The task was to set the pressure so that BaTiO3 (P4mm) had a minimum direct gap of 3.644 eV, within 0.020 eV. Calculations with G0W0@PBE in ABINIT answered it. The geometries came from an earlier relaxation with PBEsol. We could run the calculations at 0, 2, 4 and 8 GPa and at no other settings.

First we tried 8 GPa. That gave 3.343 eV. The first run sat at the edge of the available settings, and its value came out too low. That left one side to search. 2 GPa came next and gave 3.567 eV. Fitting a straight line to the last two points gave about -0.1 GPa. At 0 GPa, the nearest available setting, the value was 3.656 eV. This lay within the tolerance of the target, so we stopped.

Here is the full record of runs, from first to last.

```
pressure (GPa)  minimum direct gap (eV)
8                                 3.343
2                                 3.567
0                                 3.656
```